### Pressure as a control on the band gap of PbS (rock salt)

Which pressure gives PbS (rock salt) a band gap of 0.49 eV, within 0.02 eV? We answer this with r2SCAN calculations in GPAW. Runs are available at 0, 1.5, 3 and 4.5 GPa and at no other setting, so the answer must be one of these.

The first run, at 1.5 GPa, gives 0.54 eV.

That is too high, and one run does not show which way to go, so we try 4.5 GPa. It gives 0.36 eV.

We fit a straight line to the last two runs and read off about 2.3 GPa. The run at 3 GPa, nearest to that, gives 0.45 eV.

We find no setting within the tolerance. The results for 1.5 GPa and 3 GPa enclose the target, 0.49 eV, and 3 GPa lies closest at 0.45 eV. Drawing a straight line between the two, we estimate the target at about 2.3 GPa.